## ZnSiN2 (Pna2_1): setting the volume per atom by pressure

Sought here is the pressure that gives ZnSiN2 (Pna2_1) a volume per atom of 9.32 Å³ within 0.04 Å³. The values come from LDA in VASP. At settings other than 0, 5, 10, 15 and 20 GPa, no runs can be done.

The search begins at 0 GPa, with a result of 10.05 Å³. So far the result is too high. Because pressure lowers the volume per atom, the search turns to 5 GPa. The run there gives 9.84 Å³. Not yet far enough. At 10 GPa, further along, the value is 9.65 Å³. From the last two results, a straight line suggests roughly 18.7 GPa. The nearest choice is 20 GPa, which gives 9.31 Å³. Target reached: 20 GPa gives 9.31 Å³, close enough to 9.32 Å³, after four runs in all.